We want to know at which pressure the volume per atom of ZrZnAl2N4 (Pm) comes to 12.070 Å³, allowing 0.030 Å³ either way. MACE-MPA-0 calculations in MACE will tell us. You can only run the calculation at the following settings: 0, 3, 6 and 9 GPa.

The calculation at 0 GPa comes out at 12.282 Å³. We move to 6 GPa, since the value so far is too high and pressure lowers the volume per atom. This run gives 11.864 Å³.

Drawing a straight line through the last two results, we expect the target at about 3.0 GPa. We run at the closest available setting, 3 GPa, and get 12.064 Å³. This is within the tolerance, so the search ends here.